### Finding the strain along [1-100] under uniaxial stress that gives V3Al3N8 (P-6) a chosen volume per atom

Our target is a volume per atom of 12.862 Å³ for V3Al3N8 (P-6), with a tolerance of 0.006 Å³. The setting we vary is the strain along [1-100] under uniaxial stress, and each run uses MACE-MPA-0 in MACE. In this workflow the setting can take the values -1.6, -0.8, 0, +0.8 and +1.6 % and nothing in between.

The first run, at +1.6 %, gives 12.889 Å³.

The current value is too high. Since stretching a crystal usually gives it more volume, the next setting has to lie on the side that corrects this, which is +0.8 %. It gives 12.862 Å³.

With that, the target is reached within the tolerance and the workflow stops.